## Finding the strain along [100] under uniaxial stress at which Mg3ZnSe2S2 (I4/mmm) reaches a given band gap

The question was which strain along [100] under uniaxial stress gave Mg3ZnSe2S2 (I4/mmm) a band gap of 0.23 eV, within 0.01 eV. It was answered with calculations using PBE in VASP. Runs were possible only at the following settings: 0, +0.75, +1.5 and +2.25 %.

The first run, at 0 %, gave 0.17 eV. A value that was too low came from the first run, which had used the setting at the end of the range. The search therefore continued with +1.5 % on the only side left, and this run gave 0.24 eV. This was within the tolerance of the target, and the search ended after two runs.